Calculations with EAM, performed in LAMMPS, are used to find the biaxial strain in the (010) plane that brings the density of NiAu2Pd2Pt3 (Fmm2) to 17.225 g/cm³ within 0.020 g/cm³. The settings accessible to the calculations are restricted to 0, +0.75, +1.5 and +2.25 %.

Starting at 0 %, the calculation yields 17.382 g/cm³.
The last value was found to be too high. This points to the side of +1.5 %, because stretching a crystal usually lowers its density, and a value of 17.159 g/cm³ was obtained with that setting.
A straight line through the last two results reaches the target at about +1.06 %. The nearest available setting, +0.75 %, gives 17.269 g/cm³.
The results for +0.75 % and +1.5 %, two adjacent settings, lie on either side of 17.225 g/cm³, and both lie outside the tolerance. +0.75 % gives the closest value, 17.269 g/cm³. A linear estimate between the two results places the target at about +1.05 %.